## LiCl (rock salt) and the share of Cl replaced by Br needed for a target band gap

To find where the band gap of LiCl (rock salt) comes to 6.04 eV, within 0.08 eV, we vary the share of Cl replaced by Br and calculate each setting with PBE in Quantum ESPRESSO. We can compute the crystal only at 0, 25, 50, 75 and 100 %.

We start at 100 % and obtain 4.91 eV. No setting lies past the first one, and that first run gives a value that is too low. The search therefore turns to the remaining side and tries 75 %, which produces 5.19 eV. Still short of the target, we push on to 50 %, which returns 5.47 eV.

That step helped but fell short, and the next run goes further, to 25 %, yielding 5.85 eV. The last step went the right way but not far enough, so we move on to 0 %. It gives 6.26 eV. No setting meets the target. The neighbours 0 % and 25 % bracket 6.04 eV, but both miss it by more than the tolerance allows. Of the two, 25 % comes closest with 5.85 eV, and a straight line between them crosses the target near 13 %.